Search over 13 crystals that contain nitrogen for a refractive index at 589 nm with excitons of 1.907 within 0.030. Method: G0W0+BSE in VASP, one candidate per run. The crystal structures were relaxed beforehand with r2SCAN. Already available for all candidates is the mean atomic mass:

| candidate | structure | mean atomic mass (u) |
|---|---|---|
| NaN3 | C2/m | 16 |
| ZnCN2 | R-3m | 26 |
| CuBC4N4 | P-43m | 18 |
| GaAl3N4 | P6_3mc | 26 |
| BaCN2 | R-3m | 44 |
| Sc2AlInN4 | C2/m | 36 |
| HfZnGa2N4 | I-42m | 55 |
| GaAl3N4 | P3m1 | 26 |
| GaAlN2 | Pmc2_1 | 31 |
| MgCN2 | R-3m | 16 |
| AlGa2N3 | Imm2 | 35 |
| SbNO | Cc | 51 |
| AlN | wurtzite | 20 |

Earlier results for crystals that contain nitrogen show that those with a higher mean atomic mass mostly have a higher refractive index at 589 nm with excitons. This guides the choice. The first run, for NaN3, gives 1.590. Too low, hence GaAlN2, with mean atomic mass 31 u, which is higher. It gives 2.205. Too high. Next is CuBC4N4, whose mean atomic mass is lower (18 u). Result: 1.909. This matches 1.907 within the tolerance, so this crystal is the one looked for.